Which of the crystals that contain arsenic reaches the wanted effective hole mass

Which of 8 crystals that contain arsenic has an effective hole mass of 0.21 mₑ, within 0.01 mₑ? The effective hole mass is calculated with PBEsol in VASP, one candidate at a time. The structures come from an earlier relaxation with LDA.

Previous calculations provide the band gap for all candidates:

```json
[
  {"candidate": "AlGaInAs3 (P3m1)", "band gap (eV)": 0.31},
  {"candidate": "Al4AsP3 (Amm2)", "band gap (eV)": 1.15},
  {"candidate": "Al2InBAs4 (Pm)", "band gap (eV)": 0.51},
  {"candidate": "Al4GaIn3As8 (Amm2)", "band gap (eV)": 0.90},
  {"candidate": "Ga4AsP3 (Amm2)", "band gap (eV)": 1.20},
  {"candidate": "In4AsP3 (Amm2)", "band gap (eV)": 0.42},
  {"candidate": "AlGa4In3As8 (Pm)", "band gap (eV)": 0.31},
  {"candidate": "Al3Ga2In3As8 (Pm)", "band gap (eV)": 0.70}
]
```

In crystals that contain arsenic, as earlier results show, the effective hole mass mostly rises with the band gap: a larger band gap goes with a larger effective hole mass. This guides the search.

The first candidate is Al4AsP3. Its effective hole mass comes out as 0.31 mₑ. The value lies above the target, so the next candidate needs a smaller band gap. Al3Ga2In3As8, with 0.70 eV, gives 0.12 mₑ. The last two results, on a straight line, point to a band gap of about 0.91 eV. Among those left, Al4GaIn3As8 is closest with 0.90 eV. Its result is 0.14 mₑ. The search ends without a match. Based on the results so far and the rule that guided the search, the wanted crystal should have a band gap between 0.90 eV and 1.15 eV. None of the untried candidates falls in that range. The closest result was that of Al4GaIn3As8, at 0.14 mₑ.